An elastic constant C44 of 89.4 GPa, within 2.0 GPa, is sought among 12 crystals of space group P4mm that contain copper. The elastic constant C44 of each candidate is obtained separately from a MACE-MPA-0 calculation in MACE. Earlier calculations have already provided the volume per atom of every candidate, summarised in the table that follows.

| candidate | volume per atom (Å³) |
|---|---|
| TiCu2Mo | 13.956 |
| Al2NiCuRu2 | 12.912 |
| TiAlCuAg | 15.291 |
| TaAlCoCu | 13.402 |
| CoCu2Pt | 12.838 |
| Al2CoCu | 12.807 |
| CoCu3Sb2 | 15.561 |
| TiGaNiCu | 13.494 |
| NiCu2Ag | 13.264 |
| MnZnAlCu | 13.190 |
| Al2NiCu | 12.966 |
| Mn2Cu2SbAs | 16.110 |

Earlier results for crystals of space group P4mm that contain copper point to a tendency for the elastic constant C44 to be lower when the volume per atom is larger, and the search makes use of this. The crystal Al2NiCuRu2 comes first, and its elastic constant C44 turns out to be 112.2 GPa. The value is too high, which points to a larger volume per atom. The next choice, TiGaNiCu at 13.494 Å³, yields 55.5 GPa. A straight line through the last two results puts the target at a volume per atom of about 13.146 Å³. Of the candidates left, MnZnAlCu comes nearest, at 13.190 Å³, and gives 90.3 GPa. This result lies within the tolerance, and the crystal is the one sought.